Which of 14 crystals that contain cadmium has a formation energy of -2.334 eV/atom, within 0.070 eV/atom? The formation energy is calculated with PBE in Quantum ESPRESSO, one candidate at a time.

Known values of the mean atomic mass for all candidates are given below.

| candidate | structure | mean atomic mass (u) |
|---|---|---|
| MgZn2CdTeS3 | Pmm2 | 61.41 |
| MnCd2Rh | Heusler | 95.67 |
| CdSn2S3 | P-3m1 | 74.33 |
| ZnCd2HgTe2Se2 | Pc | 112.99 |
| Cd6Te3Se2S | Cm | 103.94 |
| Cd3Br4F2 | I4/mmm | 77.20 |
| Mg2Cd2HgSe5 | P3m1 | 86.89 |
| CdPtPb | P4/nmm | 171.56 |
| Mg8ZnCdO10 | C2/m | 26.61 |
| Cd3Te2Se | Imm2 | 111.90 |
| AlInCdO4 | Imma | 45.46 |
| Cd2AgAuSb2 | R3m | 128.86 |
| ZnBeCdS3 | P3m1 | 47.16 |
| Zn3Cd3Te2Se2S2 | Pc | 84.22 |

Among crystals that contain cadmium, a higher mean atomic mass has mostly gone with a higher formation energy in earlier results. The search uses this to pick the next candidate.

First, AlInCdO4 is calculated: -1.894 eV/atom. This is too high, so a crystal with a lower mean atomic mass is next: Mg8ZnCdO10, at 26.61 u. It gives -2.350 eV/atom. This crystal satisfies the target, and no further candidates are needed.